Suppose we need a crystal with a formation energy of -1.6056 eV/atom, within 0.1000 eV/atom, from a set of 13 crystals of space group R3m. Calculations with MACE-MPA-0+D3(BJ) in MACE 0.3.16 are done for one candidate after another.

We begin from the volume per atom of each candidate, known from earlier calculations and shown in the table below.

| candidate | volume per atom (Å³) |
|---|---|
| KNaTaNbO6 | 12.87 |
| ScAlBi2O6 | 12.94 |
| GeSnP2 | 25.10 |
| MgGa2O4 | 10.43 |
| In2Tl2CdAs4Se | 29.45 |
| ZnHgS2 | 22.61 |
| ScBiO3 | 14.76 |
| Sb2Te2Se | 29.50 |
| GaInSb2 | 31.72 |
| ZnIn2S4 | 22.68 |
| RbNaCl2O8 | 17.14 |
| YAlO3 | 12.22 |
| Al2Ga3As5 | 22.81 |

The choice is guided by a trend seen in earlier results for crystals of space group R3m: a larger volume per atom mostly comes with a higher formation energy.

For ScBiO3, the first candidate, the result is -2.5677 eV/atom. Since the result is too low, we move to ZnHgS2, whose volume per atom of 22.61 Å³ is larger. Its result is -0.5034 eV/atom. A linear estimate from the last two results suggests a volume per atom near 18.42 Å³. The closest remaining candidate is RbNaCl2O8, at 17.14 Å³, which yields -0.8007 eV/atom. Here the search comes to an end without success. According to the guiding rule and the values computed so far, the wanted crystal should have a volume per atom from 14.76 Å³ to 17.14 Å³, but no untried candidate lies in that range. The nearest result was that of RbNaCl2O8, -0.8007 eV/atom.